The aim was to find which of 10 crystals of four elements has an effective electron mass of 1.40 mₑ, within 0.06 mₑ. Candidates were calculated one after another using r2SCAN in GPAW. Previous calculations give the band gap of all candidates. They are summarised in the table that follows.

```
candidate   structure  band gap (eV)
Cu2GeTeS2        Imm2          0.324
ScTa2InO8          P2          4.193
CsNaBeF4         P6_3          7.071
NaY2FeO6          R-3          1.427
Li2AgSbBr6      Fm-3m          1.005
Zr2HfTiO8          P2          3.436
Al4GaInAs6       C222          1.735
Hf2TaIrO8        Cmm2          1.136
Al2PbB2O7         R32          4.964
AlInCu2Te4        I-4          0.950
```

For crystals of four elements, earlier results indicate that the effective electron mass is mostly larger where the band gap is larger. The choice of candidates follows this trend. The first candidate was Li2AgSbBr6, with an effective electron mass of 0.28 mₑ. To raise the result, the next candidate needed a larger band gap. Al2PbB2O7, with 4.964 eV, gave 1.67 mₑ. From the last two results, a linear estimate puts the target at a band gap of roughly 4.195 eV. Among those left, ScTa2InO8 is nearest with 4.193 eV. It yielded 1.39 mₑ. It is therefore the crystal that was looked for. The search required three runs.